## Searching among crystals that contain gallium for a target effective electron mass

Calculations with PBEsol in CP2K 2026.2 are used, one candidate at a time, to find which of 8 crystals that contain gallium has an effective electron mass of 0.059 mₑ to within 0.010 mₑ. All calculations start from structures relaxed earlier with r2SCAN. The table below lists the band gap of each candidate, taken from earlier calculations.

| candidate | band gap (eV) |
|---|---|
| AlGa3As3P (Amm2) | 0.80 |
| Y5GaN6 (Amm2) | 0.66 |
| LaYGa2O6 (I-42m) | 3.48 |
| BaGaBO4 (Pnma) | 3.61 |
| AlGaIn3P5 (R3m) | 0.71 |
| LaGa2BiO6 (I-42m) | 2.30 |
| AlGa5N6 (R3) | 2.18 |
| AlGa2InO6 (R3) | 2.53 |

As earlier results for crystals that contain gallium show, those with a larger band gap tend to have a larger effective electron mass, which serves as a guide in choosing candidates. For AlGa2InO6, the first candidate, the effective electron mass comes out as 0.237 mₑ. With the value too high, AlGa3As3P follows, having a smaller band gap of 0.80 eV. It gives 0.064 mₑ. Since the result is close enough to the target of 0.059 mₑ, this is the crystal sought, found after two runs.